I searched for the biaxial strain in the (001) plane at which the mean nearest-neighbour distance of SnO2 (rutile) is 2.08 Å, give or take 0.01 Å, using revTPSS in VASP 6.6.1. The setup allows runs at -3, -2, -1 and 0 %, but not at any other setting.

Starting at -2 %, the calculation gave 2.04 Å.

With the current value too low, and given that stretching a crystal usually moves its atoms apart, the sensible next step was 0 %. It produced 2.08 Å.

With that, the target of 2.08 Å is met within the tolerance, and the search is done.